A chosen substitution energy sought among lead-doped crystals

Calculations with r2SCAN in VASP 6.6.1 were used to find, among 9 lead-doped crystals, one whose substitution energy is 8.488 eV, within 0.300 eV. One candidate was calculated at a time.

The change in volume per atom of each candidate is known from earlier calculations and is listed below.

```
candidate   crystal structure                      defect  change in volume (%)
SnS2                 I4_1/amd  Pb-doped, cell of 24 atoms                   1.5
AlGa3In4N8               P3m1  Pb-doped, cell of 48 atoms                   0.9
Al2In3P5                  R3m  Pb-doped, cell of 30 atoms                   2.6
Sc5GaN6                  C2/m  Pb-doped, cell of 36 atoms                   1.6
HfTi2CN2                 Imm2  Pb-doped, cell of 30 atoms                   4.1
Rh2Bi            antifluorite  Pb-doped, cell of 24 atoms                   0.0
Li3AlGa2O6               C2/m  Pb-doped, cell of 48 atoms                   8.5
ScTaO4                   P2/c  Pb-doped, cell of 24 atoms                   3.6
In2Pt8As               P4/mmm  Pb-doped, cell of 44 atoms                   0.5
```

In the search, use was made of earlier results for lead-doped crystals, which show that a higher substitution energy is mostly found together with a larger change in volume per atom.

The first candidate taken was Pb-doped ScTaO4, and its substitution energy came out as 8.095 eV. Too low, so the search moved to a larger change in volume per atom, choosing Pb-doped HfTi2CN2 at 4.1 %. It gave 8.343 eV. This lies within the tolerance, and the search was stopped after two runs, with this crystal as the result.